**Finding, among crystals of the Cu3Au type, a crystal that meets a required Young's modulus**

This section follows a search among 10 crystals of the Cu3Au type for a Young's modulus of 70.54 GPa, within 10.00 GPa, in which the candidates are calculated one at a time with r2SCAN+rVV10 in VASP 6.6.1. The table below gives the volume per atom of every candidate, taken from earlier calculations.

| candidate | volume per atom (Å³) |
|---|---|
| HfIr3 | 15.23 |
| HgPd3 | 16.02 |
| Ni3Si | 10.34 |
| NbRu3 | 14.45 |
| InPt3 | 16.09 |
| ScPt3 | 15.67 |
| Ni3Ge | 10.94 |
| TaRu3 | 14.49 |
| ScIn3 | 22.43 |
| ZrHg3 | 21.26 |

Earlier results for crystals of the Cu3Au type show that those with a larger volume per atom mostly have a lower Young's modulus. This guides the choice among the candidates.

Taking ScPt3 as the first candidate, we obtain a Young's modulus of 273.61 GPa.

Being too high, this points towards a larger volume per atom. The candidate ZrHg3, with a volume per atom of 21.26 Å³, gives 79.33 GPa.

The value lies within the tolerance, so this is the crystal the search was meant to find.